Screening crystals that contain magnesium for a wanted effective electron mass

Target: an effective electron mass of 0.380 mₑ, within 0.030 mₑ, for one of 10 crystals that contain magnesium. Calculations are done one at a time with r2SCAN in VASP 6.6.1.

Listed here: band gap for every candidate, taken from earlier calculations.

```
candidate      structure  band gap (eV)
Mg2ZnCdO4           Pmm2          1.916
MgZn4CdTe6            Cm          1.619
MgSc4ZnS8          F-43m          1.418
MgZnO2            Pmc2_1          2.654
Mg4HfSiO8          F-43m          5.178
BaMgGe      half-Heusler          0.319
Mg3BN3            P4/mmm          0.632
MgCr2O4         I4_1/amd          2.437
CaMg2WO6          P2_1/c          3.420
MgCd2Hg3S6          P3m1          0.586
```

For crystals that contain magnesium, earlier results link a larger band gap with a larger effective electron mass in most cases. Candidates are picked with this in mind.

First candidate: CaMg2WO6, with an effective electron mass of 1.064 mₑ. Since the value is too high, a crystal with a smaller band gap is chosen next. This is BaMgGe, with 0.319 eV, and it gives 0.087 mₑ. By a straight-line estimate the target lies at a band gap of about 1.249 eV. Next is MgSc4ZnS8 (1.418 eV), the closest left: 0.396 mₑ. It meets the target of 0.380 mₑ. This is the crystal sought.